Screening crystals of space group P3m1 for a chosen value of the band gap

Calculations with PBE+D3(BJ) in GPAW are used, one candidate at a time, to find which of 8 crystals of space group P3m1 has a band gap of 1.44 eV to within 0.06 eV. Before these calculations, all structures were relaxed with PBEsol. Already known for all candidates, the mean atomic mass is collected in the table below.

| candidate | mean atomic mass (u) |
|---|---|
| Al3Sb2As | 67 |
| ZnCd7Se8 | 93 |
| Al5GaP6 | 33 |
| ZnCd7S8 | 69 |
| AlGaSbP | 62 |
| ZnCd7Te8 | 117 |
| CuAgAu4Sn6 | 139 |
| AlGaBSb3 | 79 |

As earlier results for crystals of space group P3m1 show, those with a higher mean atomic mass tend to have a smaller band gap, which serves as a guide in choosing candidates. First, CuAgAu4Sn6 is calculated, giving a band gap of 0.00 eV. Next comes AlGaSbP, chosen for its lower mean atomic mass of 62 u because the last result was too low, and it yields 0.00 eV. With the value too low, Al5GaP6 follows, having a lower mean atomic mass of 33 u. It gives 1.53 eV. After three runs, the search ends without a match. Going by the results so far and the rule that guided the search, the wanted crystal should have a mean atomic mass between 33 u and 62 u, yet none of the untried candidates falls in that range. The closest result was that of Al5GaP6, with 1.53 eV.